For CrMoCN (P-6m2), the pressure is varied until the volume per atom reaches 8.987 Å³, within 0.009 Å³. Each value comes from PBEsol in the unnamed code. Only the settings 0, 2, 4 and 8 GPa are available for runs.

The first run, at 4 GPa, gives 8.888 Å³. The current result is too low, and pressure lowers the volume per atom. The search therefore moves to 2 GPa and obtains 8.935 Å³. The last two runs, joined by a straight line, point to about -0.2 GPa. The closest setting we can use is 0 GPa, giving 8.983 Å³. The result lies within the tolerance, and the search ends after three runs.